### HfV (WC type): pressure required for a given maximum atomic spin moment

This search determined the pressure at which the maximum atomic spin moment of HfV (WC type) equalled 0.86 μB within 0.04 μB, using PBEsol in VASP 6.6.1. Only the settings 0, 5, 10 and 20 GPa were open to calculation.

At 0 GPa, the starting point, the result was 0.98 μB. At the outermost setting, the first run had returned a value above the target. The search continued on the one remaining side with 5 GPa, which gave 0.88 μB. The target of 0.86 μB was thereby met within the tolerance, and the search ended after two runs.